Which of the films with (100) faces that contain platinum comes closest to a target net spin moment per atom

Which of these 10 films with (100) faces that contain platinum has a net spin moment per atom of 0.526 μB, give or take 0.020 μB? One candidate at a time, PBE calculations in Quantum ESPRESSO answer that.

Earlier calculations give the mean nearest-neighbour distance of every candidate, listed below.

```
candidate,film,mean nearest-neighbour distance (Å)
FePt2Mo(100),"9 Å, Fe at the surface",2.66
Ni3Pt2(100),"8 Å, Pt at the surface",2.56
NiPt2Mo(100),"9 Å, Ni at the surface",2.61
Ni3PdPt(100),"8 Å, Pd at the surface",2.54
CoNi3Pt2(100),"13 Å, Pt at the surface",2.54
CoNi3PtRu(100),"13 Å, Ru at the surface",2.51
AlCoNi3Pt(100),"13 Å, Al at the surface",2.50
Co2Pt5Mo3(100),"11 Å, Co at the surface",2.65
MnNi3Pt(100),"8 Å, Mn at the surface",2.50
CoNi3PdPt(100),"13 Å, Pd at the surface",2.52
```

Earlier results for films with (100) faces that contain platinum show that those with a larger mean nearest-neighbour distance mostly have a smaller net spin moment per atom, which helps guide the choice. For CoNi3Pt2(100), the first candidate, the calculation gives 0.797 μB. With the last result too high, NiPt2Mo(100) follows (mean nearest-neighbour distance 2.61 Å, which is larger), and it gives 0.038 μB. The last two results, joined by a straight line, reach the target at a mean nearest-neighbour distance of about 2.56 Å. So next is Ni3Pt2(100), with 2.56 Å, giving 0.624 μB. So the search ends without a match. Going by the results so far and the rule that guided the search, the crystal we want should have a mean nearest-neighbour distance between 2.56 Å and 2.61 Å, but none of the untried candidates lies in that window. The closest I got was Ni3Pt2(100), at 0.624 μB.